Finding a crystal of chosen effective electron mass among crystals that contain gallium

The aim is to find, among 10 crystals that contain gallium, one with an effective electron mass of 0.191 mₑ, to within 0.004 mₑ. The effective electron mass is calculated with GLLB-SC in GPAW, one candidate at a time. The geometries used were relaxed with PBE+D3(BJ) in advance.

Earlier calculations give the following minimum direct gap for each candidate.

\begin{tabular}{lr}
\hline
candidate & minimum direct gap (eV) \\
\hline
Ga2SeS (P-6m2) & 1.906 \\
Ga2In6Se5S3 (P3m1) & 1.098 \\
GaInSe2 (P6\_3mc) & 0.974 \\
GaIn3Se3S (P3m1) & 1.073 \\
GaSe (P6\_3mc) & 1.505 \\
GaInTeSe (Cm) & 0.764 \\
Ga2TeSe (P-6m2) & 0.502 \\
Ga4N3Cl3 (Cm) & 3.933 \\
GaInSeS (P3m1) & 1.446 \\
Ga2TeSe (Cm) & 1.300 \\
\hline
\end{tabular}

The choice is guided by earlier results for crystals that contain gallium: where the minimum direct gap is larger, the effective electron mass is mostly larger too.

The search starts with GaIn3Se3S, which gives 0.124 mₑ. The last result is too low, so a crystal with a larger minimum direct gap comes next: Ga2SeS, at 1.906 eV. It gives 0.193 mₑ. This crystal is the one sought, and the search ends.